# A crystal with a given band gap among crystals of space group Pmm2

Among 9 crystals of space group Pmm2, we look for one with a band gap of 0.7 eV, to within 0.1 eV. Candidates are calculated one after another with LAK in VASP. Before these calculations, all structures were relaxed with a different method, PBE. The table below lists the mean atomic mass of every candidate, known beforehand.

| candidate | mean atomic mass (u) |
|---|---|
| Al2In2Sb2AsP | 79.1 |
| CaTi2PbO6 | 43.9 |
| Lu2Zn4CoPb4 | 136.3 |
| FeCoNi2 | 58.0 |
| ZrCu6Mo | 71.1 |
| VSnPbC | 97.2 |
| YScAl2N4 | 30.5 |
| SrTi2PbO6 | 48.7 |
| BaTi2PbO6 | 53.6 |

Earlier results for crystals of space group Pmm2 show that those with a higher mean atomic mass mostly have a smaller band gap. This guides the choice of the next candidate. Starting with YScAl2N4, the band gap comes out as 1.5 eV. The value exceeds the target. A crystal with a higher mean atomic mass is next, SrTi2PbO6 with 48.7 u, and it gives 2.8 eV. Against the rule of thumb, SrTi2PbO6 moved the value away from the target. The mean atomic mass alone does not decide the outcome. Since the value exceeded the target, the next candidate had a higher mean atomic mass. This was Al2In2Sb2AsP (79.1 u), which gave 0.7 eV. That meets the tolerance. The search ends here after three runs.